Calculations with PBEsol in VASP 6.6.1, made one candidate at a time, are used to find which of 13 crystals that contain antimony reaches a mean nearest-neighbour distance of 2.48 Å, within 0.03 Å.

What we do know beforehand is the mean atomic mass of every candidate, as follows.

```
candidate	structure	mean atomic mass (u)
Al2GaInSb4	P-42m	90.69
In3BSbP3	P3m1	71.24
Mg2Sb	I4/mmm	56.79
K2Sb4S7	C2/c	60.74
InNi2AgSb	P3m1	92.37
Ga3In2SbAs3N3	P31m	68.95
YGaInSb3	C2/m	106.45
LiZr4CuSb6	I-42m	97.16
BaMg2Sb2	P4/nmm	85.89
BeSnSb2	I-42d	92.81
Cr2SbAs	Pmn2_1	75.17
Sr2NbSbO6	I4/m	48.59
Al2InSbN2	Imm2	53.09
```

Previous results for crystals that contain antimony suggest a useful rule: where the mean atomic mass is higher, the mean nearest-neighbour distance is mostly larger too. The search makes use of this. The search opens with Al2InSbN2, and the result is 2.14 Å. Since the value is below the target, a crystal with a higher mean atomic mass comes next. Cr2SbAs, whose mean atomic mass is 75.17 u, yields 2.52 Å. A straight line through the last two results puts the target at a mean atomic mass of about 72.85 u. The nearest of the remaining candidates is In3BSbP3, at 71.24 u, and it gives 2.43 Å. That brings the search to a close, empty-handed. Both the rule used to pick candidates and the results in hand indicate that the crystal sought would have a mean atomic mass in the range from 71.24 u to 75.17 u. There is, though, no candidate yet to be tried within that range. Across all three runs, the nearest figure was 2.52 Å, for Cr2SbAs.